# Biaxial strain in the (001) plane as a route to a target band gap in ScAl2GaN4 (P-42m)

The aim is to find the biaxial strain in the (001) plane at which ScAl2GaN4 (P-42m) has a band gap of 2.76 eV, within 0.02 eV. Each run is a PW91 calculation in VASP 6.6.1. Only 0, +1.2, +2.4 and +3.6 % are possible as settings for the runs.

Starting at 0 %, the calculation gives 2.87 eV. The result of the first run, taken at an end of the available settings, is too high. This leaves the settings on one side only. With +2.4 %, the calculation gives 2.73 eV. Since the target falls between the values at 0 % and +2.4 %, the next setting is +1.2 %. It gives 2.82 eV. Both +1.2 % and +2.4 % fall outside the tolerance, although the target of 2.76 eV lies between their results. They are neighbours, so no setting remains between them. The nearest result is that of +2.4 %, 2.73 eV. A straight line through the two results meets the target near +2.0 %.